The task is to pick out, from 14 films that contain indium, a crystal whose work function is 4.21 eV within 0.03 eV. Candidates are run one after another with PBE in SIESTA. From previous calculations, the mean nearest-neighbour distance of each candidate is as follows.

```
candidate,crystal structure,film,mean nearest-neighbour distance (Å)
Y2In3Tl3(111),–,"11 Å, Tl at the surface",3.2319
ScInN2(110),P4/mmm,6.9 Å,2.2541
InAu2Ge3(311),–,"8 Å, In at the surface",2.6628
InN(001),rock salt,7.0 Å,2.3419
SrInBi(10-10),–,"9 Å, Bi at the surface",3.1681
InBi(110),zinc blende,19.4 Å,2.9663
AlInCu6(111),–,"8 Å, In at the surface",2.5805
In2Ni3Bi2(010),C2/m,10.4 Å,2.6286
InCuAuSn(10-10),–,"7 Å, In at the surface",2.6637
In3Sn(111),–,"9 Å, Sn at the surface",3.1656
InAuSn(110),C2/m,10.7 Å,2.8554
Y2In3Pb3(111),–,"11 Å, Pb at the surface",3.2343
InBP2(11-20),P3m1,5.4 Å,2.1189
In2Ag(0001),–,"7 Å, In at the surface",2.8521
```

Earlier results for films that contain indium show that those with a larger mean nearest-neighbour distance mostly have a smaller work function. Used this to choose the next candidate.

Began with InBP2(11-20) and got 4.79 eV. The value is too high, so the next pick has a larger mean nearest-neighbour distance. InCuAuSn(10-10), with 2.6637 Å, gives 3.65 eV. The last two results, joined by a straight line, meet the target at a mean nearest-neighbour distance of about 2.3961 Å. Of the remaining crystals, InN(001) (2.3419 Å) is closest. It gives 4.19 eV. This is the crystal sought (target 4.21 eV). Search stopped after three runs.